The question here is which of 13 films that contain antimony has an electron affinity of 3.64 eV, within 0.04 eV, where the electron affinity is calculated with r2SCAN in VASP one candidate at a time. The geometries were taken from an earlier relaxation with LDA. We start from the band gap of each candidate, which earlier calculations provide, as shown in the following table.

| candidate | crystal structure | film | band gap (eV) |
|---|---|---|---|
| GaInSb2(100) | Pmn2_1 | 8.8 Å | 1.2 |
| In3SbAsP(100) | Imm2 | 8.6 Å | 1.0 |
| AlSb(110) | zinc blende | 10.8 Å | 0.7 |
| Sb4Te3S3(010) | C2/m | 8.1 Å | 1.0 |
| Ge2Sb2Se5(010) | Cm | 11.2 Å | 0.6 |
| Al5InSb6(10-10) | P31m | 6.5 Å | 0.7 |
| In5Sb3As2(110) | – | 11 Å, As at the surface | 0.8 |
| Si6SbN5O3(110) | – | 14 Å, Sb at the surface | 0.8 |
| LiZnSb(11-20) | P6_3mc | 8.7 Å | 0.9 |
| B3SbAsP(11-20) | P3m1 | 6.8 Å | 0.5 |
| Si15Sb2N18(0001) | – | 7 Å, Sb at the surface | 1.8 |
| AlGaSbAs(11-20) | P3m1 | 8.3 Å | 1.3 |
| AlGa2Sb3(11-20) | P3m1 | 4.3 Å | 1.4 |

Among films that contain antimony, a larger band gap has mostly gone together with a smaller electron affinity in earlier results. We use this to choose the next candidate.

The search begins with In3SbAsP(100), at 3.85 eV.

Because the result is too high, we choose GaInSb2(100) next, whose band gap of 1.2 eV is larger. Its value is 3.76 eV.

Fitting a straight line through the two most recent results gives a band gap of about 1.5 eV, and the nearest remaining candidate, AlGa2Sb3(11-20) at 1.4 eV, yields 3.72 eV.

The linear estimate from the last two results is a band gap of about 1.8 eV, so we take Si15Sb2N18(0001), whose band gap of 1.8 eV is nearest among those left. It gives 3.63 eV.

This crystal therefore fulfils the search, which ends after four runs.